## Worked example: finding the biaxial strain in its plane at which GaTe (single layer) reaches a chosen maximum zone-centre phonon frequency without LO shift

We want the biaxial strain in its plane that brings the maximum zone-centre phonon frequency without LO shift of GaTe (single layer) to 234.1 cm⁻¹, with a tolerance of 0.6 cm⁻¹. To find it, we run calculations with MACE-MPA-0 in MACE at several settings. The available settings are limited to -2.4, -1.2, 0, +1.2 and +2.4 %.

Our first try is at -1.2 %, and it comes out at 242.6 cm⁻¹. The value is above the target, but a single run does not show the direction. A second run at -2.4 % gives 246.7 cm⁻¹. A linear estimate from the last two runs puts the target at roughly +1.3 %. The nearest setting we can use is +1.2 %, which gives 236.4 cm⁻¹. Using a linear estimate through the last two points gives about +2.0 %. The nearest setting is +2.4 %, and there the value is 234.0 cm⁻¹. We are within the tolerance now, and the search stops.